Here we look for a crystal with a minimum direct gap of 2.1 eV, within 0.1 eV, among 11 crystals that contain lead. One candidate at a time is calculated with PBEsol using GPAW 26.7.0. Earlier calculations give the volume per atom of each candidate, listed in the table below.

```
candidate           volume per atom (Å³)
Pb4Te2SeS (C2/m)                   29.90
TiSnPb2O6 (Amm2)                   13.07
Pb2Bi2O7 (Fd-3m)                   14.62
Pb2SeS (P4/nmm)                    26.95
Na2ZnPbO4 (C222_1)                 15.60
TiSnPb2O6 (Pmm2)                   13.11
Zn5PbTe6 (P3m1)                    30.13
SiPbS3 (R3c)                       26.69
TiSnPb2O6 (I4mm)                   12.91
PbSe (rock salt)                   28.31
SrZrTiPbO6 (F-43m)                 12.96
```

Since earlier results for crystals that contain lead show that a larger volume per atom mostly comes with a smaller minimum direct gap, the volume per atom gives us a hint about where to look. We begin with SrZrTiPbO6. Its calculated minimum direct gap is 2.5 eV. That is too high, so next is a crystal with a larger volume per atom: Na2ZnPbO4, at 15.60 Å³. It gives 0.9 eV. Using a straight line through the two latest results, the estimate is a volume per atom of about 13.62 Å³. Of the candidates left, TiSnPb2O6 (Pmm2) (13.11 Å³) is closest, and its result is 2.1 eV. Here we have found the crystal we wanted, after three runs.